Runs with PBEsol in Quantum ESPRESSO determine at which biaxial strain in the (001) plane the density of states at the Fermi level of KLaRuO4 (I4mm) comes to 0.864 states/eV per atom, within 0.020 states/eV per atom. Runs can be made at 0, +1.5, +3 and +4.5 % and at no other settings.

The first run, at 0 %, gives 0.548 states/eV per atom. With the value of the first run too low at the extreme setting, the search can proceed in one direction only. It continues with +1.5 %, giving 0.627 states/eV per atom. The last step went the right way but not far enough, so +3 % is next. It gives 0.713 states/eV per atom. By linear estimate from the last two runs, the target lies at about +5.6 %. The run at +4.5 %, the nearest setting available, gives 0.864 states/eV per atom. With the target of 0.864 states/eV per atom met within tolerance, no further run is needed. The search took four runs.